**Choosing the pressure that gives ZrNi2Si2 (I4/mmm) its target lattice parameter c**

Task: determine the pressure for which the lattice parameter c of ZrNi2Si2 (I4/mmm) equals 9.567 Å to within 0.005 Å, using PBEsol calculations in VASP 6.6.1. We may carry out runs at 0, 2.5, 5 and 7.5 GPa and at no intermediate or additional settings.

The first run, at 0 GPa, gives 9.635 Å. At present the value is too high. It is known that pressure usually shortens the lattice parameters, so the search moves to 5 GPa. This gives 9.577 Å. Since the last step did not go far enough, 7.5 GPa is tried next, giving 9.551 Å. So no available setting reaches 9.567 Å within the tolerance: 5 GPa and 7.5 GPa are neighbours whose results lie on either side of it. We settle on 5 GPa, the closer of the two, with 9.577 Å. By linear interpolation the target corresponds to about 6.0 GPa.